### Biaxial strain in the (001) plane and the mean nearest-neighbour distance of Al2GaIn3Sb6 (P-4m2)

This section determines the biaxial strain in the (001) plane at which the mean nearest-neighbour distance of Al2GaIn3Sb6 (P-4m2) reaches 2.713 Å, within 0.002 Å, using PBEsol calculations in GPAW. Runs can be carried out at -2, -1, 0, +1 and +2 %, and at no other setting.

Starting at 0 %, the calculation returns 2.705 Å. It is known that stretching a crystal usually moves its atoms apart. As the result so far is too low, the search moves to +2 %, where the value is 2.723 Å. Following a straight line through the two latest results leads to about +0.9 %. The nearest setting, +1 %, produces 2.714 Å. This is within the tolerance, and the search ends after three runs.

In the order in which they were performed, the runs are as follows.

| strain (%) | mean nearest-neighbour distance (Å) |
|---|---|
| 0 | 2.705 |
| 2 | 2.723 |
| 1 | 2.714 |